Selection of a crystal with a target formation energy from crystals that contain tin

The target is a formation energy of 0.273 eV/atom, within 0.030 eV/atom, among 10 crystals that contain tin. The formation energy is obtained for one candidate at a time from PET-OMat-S calculations in UPET.

The mean nearest-neighbour distance of each candidate is known from earlier calculations and is listed below.

```
candidate	structure	mean nearest-neighbour distance (Å)
PtSn3Se8	R-3m	2.6278
GeSnC12	R3m	1.6198
Ge2SnTe3	P4/mmm	3.0252
Si5Ge3SnC3	Cm	2.0567
Co2Sn	P6_3/mmc	2.5208
ZnAu2SnSe4	I-42m	2.5625
ZrSnS4	Cmmm	2.5355
Fe3Sn	Fm-3m	2.6020
Si3Ge2SnC2	Pm	2.0894
Cd2GeSnAs4	I-4	2.5609
```

In earlier results for crystals that contain tin, the mean nearest-neighbour distance and the formation energy mostly move in opposite directions: a larger mean nearest-neighbour distance goes with a lower formation energy. This is used to select candidates. For Si3Ge2SnC2, the first candidate, the calculated formation energy is 0.214 eV/atom. As the value falls short of the target, the next candidate is chosen with a smaller mean nearest-neighbour distance. This is Si5Ge3SnC3 (2.0567 Å), which yields 0.289 eV/atom. The search is complete, since this crystal meets the target, 0.273 eV/atom.